Exercise: at which thickness of a film with (010) faces does the band gap of Zn2CdHgS4 (Cm) reach 2.8 eV, within 0.1 eV? We answer this with PBE calculations in SIESTA 5.4.2. All structures had been relaxed with PBEsol before these calculations were made. Consider only 3.9, 5.9, 7.9 and 9.9 Å, since runs at any other setting are not possible here.

A first calculation at 5.9 Å gives 2.4 eV.

Since the value is too low and one run does not fix the direction, a second point is taken at 3.9 Å. It gives 2.8 eV.

The result is within the tolerance of the target value, so no further run is needed. The search took two runs.